**Target formation energy for Sc3BiO6 (R3), varying the share of Sc replaced by Al**

Goal: find the share of Sc replaced by Al at which the formation energy of Sc3BiO6 (R3) reaches -3.0083 eV/atom, within 0.0200 eV/atom. Calculations with PBEsol in VASP answer this. Calculations are available at 0, 33.3, 66.7 and 100 % and at no other settings.

Run one is at 100 % and gives -2.5545 eV/atom. Since the first run was at the end of the range and already came out too high, the search can move in one direction only. 33.3 % gives -2.8742 eV/atom. Following a straight line through the last two runs, about 5 % should hit the target. At 0 %, the nearest setting available, the result is -3.0163 eV/atom. The search ends with this run, as the result lies within the tolerance.